The volume per atom of Ga7Sb4P3 (R3m) depends on the strain along [0001] under uniaxial stress. The aim is a value of 25.31 Å³, within 0.02 Å³. The runs use BLYP+D3(BJ) in SIESTA 5.4.2. Calculations are available only at -1, 0, +1 and +2 %.

The search starts at +2 %. The result is 25.81 Å³.

A result that is too high calls for a change of setting. The change is chosen because stretching a crystal usually gives it more volume. +1 % is taken next. It yields 25.64 Å³.

The last two runs define a straight line. It meets the target at about −0.9 %. The next run is at −1 %, the nearest available setting, and gives 25.32 Å³.

The result matches the target of 25.31 Å³ within the tolerance. No further run is needed.